## Selection by work function among films with (010) faces

This entry records a search among 15 films with (010) faces for one with a work function of 5.4 eV, to within 0.1 eV. Candidates are calculated one after another using LDA in SIESTA 5.4.2.

For each candidate, the mean nearest-neighbour distance is available from earlier work and is summarised here.

| candidate | crystal structure | film | mean nearest-neighbour distance (Å) |
|---|---|---|---|
| Hf4ZnSn(010) | C2/m | 7.3 Å | 2.847 |
| GeSn(010) | – | 8 Å, Ge at the surface | 2.701 |
| Fe2Co3W(010) | – | 12 Å, W at the surface | 2.394 |
| FeNiPd(010) | Imm2 | 3.5 Å | 2.375 |
| TiNiGe2(010) | Pmn2_1 | 11.5 Å | 2.445 |
| CoNiSi2(010) | Pmn2_1 | 15.6 Å | 2.243 |
| VNi2(010) | Immm | 3.5 Å | 2.355 |
| Ta2Cr3Mo5(010) | – | 11 Å, Ta at the surface | 2.568 |
| TiTaMo2(010) | – | 9 Å, Ti at the surface | 2.653 |
| FeCo(010) | – | 12 Å, Fe at the surface | 2.369 |
| NiPtSi2(010) | Pmc2_1 | 17.6 Å | 2.303 |
| Ta2VCN2(010) | Amm2 | 13.4 Å | 1.959 |
| Ti2Cr3Mo5(010) | – | 11 Å, Ti at the surface | 2.565 |
| NiPtGe2(010) | P2_1/m | 7.2 Å | 2.356 |
| IrWO4(010) | Cmmm | 6.7 Å | 1.951 |

Earlier results for films with (010) faces show that those with a larger mean nearest-neighbour distance mostly have a smaller work function. This trend guides the choice of candidates here.

The search began with NiPtSi2(010). Its work function came out as 4.8 eV. Too low. Following the rule of thumb, Ta2VCN2(010) was chosen next for its smaller mean nearest-neighbour distance of 1.959 Å, and it gave 4.1 eV. Against expectation, Ta2VCN2(010) gave a result further from the target. The mean nearest-neighbour distance does not account for everything, and the search goes on. As the value is too low, the search moved to a smaller mean nearest-neighbour distance, choosing IrWO4(010) (1.951 Å). The calculation gave 5.4 eV. The result matches the target of 5.4 eV, so this is the crystal that was looked for. The search took three runs.